Which biaxial strain in the (001) plane brings the density of Re2MoSe4 (P1) to 8.794 g/cm³ within 0.030 g/cm³? PET-OMat-S+D3(BJ) runs in UPET decide it. Choice of setting is restricted to -1.6, -0.8, 0, +0.8 and +1.6 %.

The first setting, 0 %, gives 9.033 g/cm³. So far the value is too high. It is known that stretching a crystal usually lowers its density, so the next run uses +1.6 % and gives 8.775 g/cm³. The target of 8.794 g/cm³ is met within tolerance, so the search stops here. Interpolated between the runs, the setting for exactly 8.794 g/cm³ is about +1.482 %.